The task: among 13 crystals of two elements, find one whose density is 9.88 g/cm³, within 0.60 g/cm³. We run PBEsol in VASP for one crystal at a time. Here is the mean atomic mass of each candidate. These values are already known.

| candidate | mean atomic mass (u) |
|---|---|
| CoSb2 (P2_1/c) | 100.82 |
| TiTe2 (CdI2 type) | 101.02 |
| MnTe (rock salt) | 91.27 |
| PtIr9 (P-6m2) | 192.51 |
| PtSn4 (Ccce) | 133.98 |
| AlCu2 (P4/nmm) | 51.36 |
| Al3Ru (P4/mmm) | 45.50 |
| Mg2Pb (antifluorite) | 85.27 |
| Li3Ag (Fm-3m) | 32.17 |
| NiW4 (Fmmm) | 158.81 |
| W3Sb7 (Im-3m) | 140.38 |
| WSi (WC type) | 105.96 |
| Al6Ni (R-3m) | 31.51 |

To choose, we use what earlier results show for crystals of two elements. Those with a higher mean atomic mass mostly have a higher density as well.

Our first calculation is for W3Sb7. It gives 10.66 g/cm³.

The result is too high. We move to a lower mean atomic mass and take PtSn4 (133.98 u). It gives 9.48 g/cm³.

This is the crystal we were looking for.